Using PBEsol in GPAW 26.7.0, candidates among 9 films that contain chlorine are calculated one by one until one has a band gap within 0.090 eV of 5.234 eV. Known mean nearest-neighbour distances of the candidates, from earlier calculations, are listed below.

| candidate | crystal structure | film | mean nearest-neighbour distance (Å) |
|---|---|---|---|
| K4NaCl5(001) | I4/m | 9.2 Å | 2.956 |
| RbGeCl3(100) | P2_1/m | 10.9 Å | 2.516 |
| Cs2Ga2Br3Cl3(110) | Fmm2 | 7.5 Å | 2.560 |
| CaCl2(010) | Pnnm | 16.0 Å | 2.689 |
| K5Br2Cl3(100) | Immm | 6.7 Å | 3.088 |
| LiAgCl2(11-20) | R3m | 8.0 Å | 2.361 |
| Cs2SnCl6(110) | Fm-3m | 7.3 Å | 2.679 |
| YClO(100) | P4/nmm | 5.8 Å | 2.381 |
| RbK2Cl3(010) | Immm | 12.7 Å | 3.131 |

Since earlier results for films that contain chlorine mostly pair a larger mean nearest-neighbour distance with a larger band gap, this trend directs the search. For YClO(100), the first candidate, the calculation gives 3.868 eV. To bring the value up, CaCl2(010) is taken next, since its mean nearest-neighbour distance is larger (2.689 Å). The result is 5.221 eV. Match found. The search is complete after two runs.